To find which of 12 films with (100) faces reaches a minimum direct gap of 1.24 eV within 0.10 eV, the minimum direct gap is calculated for one candidate after another with PBEsol in VASP 6.6.1.

From earlier calculations, the mean nearest-neighbour distance values are as follows.

| candidate | crystal structure | film | mean nearest-neighbour distance (Å) |
|---|---|---|---|
| Al2O3(100) | C2/m | 11.5 Å | 1.7906 |
| SnO2(100) | Pbcn | 9.5 Å | 2.0185 |
| ZrSeO(100) | P4/nmm | 5.5 Å | 2.3063 |
| Al3In2P5(100) | Imm2 | 4.0 Å | 2.3390 |
| Te8Se(100) | C2 | 7.4 Å | 2.7615 |
| AlGaInAs3(100) | Imm2 | 10.3 Å | 2.4795 |
| HfSnS4(100) | P2_1 | 6.2 Å | 2.3904 |
| Ga5Sb4As(100) | I-4 | 14.3 Å | 2.5915 |
| Si2CN4(100) | Aea2 | 5.5 Å | 1.4646 |
| MgCd2Se3(100) | I-4m2 | 8.6 Å | 2.5645 |
| MgZnO2(100) | Pmmn | 9.0 Å | 2.0333 |
| BaZnAsF(100) | P4/nmm | 4.2 Å | 2.4842 |

Among films with (100) faces, a larger mean nearest-neighbour distance mostly goes with a smaller minimum direct gap, according to earlier results. The search uses this. Starting with Si2CN4(100) gives a minimum direct gap of 3.64 eV. The result exceeds the target. Next is a crystal with a larger mean nearest-neighbour distance, ZrSeO(100) (2.3063 Å), which gives 0.81 eV. From the last two points, a linear estimate points to a mean nearest-neighbour distance of roughly 2.1784 Å. MgZnO2(100), with 2.0333 Å, is the nearest candidate left. Its result is 0.87 eV. Too low. The next choice is SnO2(100), whose mean nearest-neighbour distance is smaller at 2.0185 Å. It yields 1.27 eV. This crystal meets the criterion, so no further candidates are checked.